## A search among crystals that contain lanthanum for a given volume per atom

The search looks among 11 crystals that contain lanthanum for one with a volume per atom of 30.6 Å³ ± 0.5 Å³. Candidates are calculated one by one with PBE in VASP 6.6.1. The mean atomic mass of each candidate is known in advance:

```
candidate  structure  mean atomic mass (u)
La2Ta2O       P4/nmm                 131.1
LaBe2           P3m1                  52.3
LaTlCl4       P4/mmm                  80.8
RbLaSn3          R3m                 116.1
LaY3O6          P3m1                  50.2
La2SiF        P4/nmm                  81.2
La2Ta           R-3m                 152.9
La3Zr          Fm-3m                 127.0
LaScF          P-6m2                  67.6
La3N           Im-3m                 107.7
La2AlCo2C       Immm                  72.4
```

Within crystals that contain lanthanum, earlier results link a higher mean atomic mass to a larger volume per atom in most cases. Candidates are chosen with this in mind.

The search begins with La2AlCo2C, which gives 19.2 Å³.

The result falls short of the target. Moving to a higher mean atomic mass, we take RbLaSn3 (116.1 u), which gives 47.3 Å³.

A straight line through the last two results puts the target at a mean atomic mass of about 90.1 u. Of the remaining crystals, La2SiF comes nearest (81.2 u) and gives 31.4 Å³.

The last two results, on a straight line, place the target near a mean atomic mass of 79.4 u. We take LaTlCl4, the closest of the rest at 80.8 u, and obtain 30.8 Å³.

This crystal meets the target of 30.6 Å³, and the search stops here.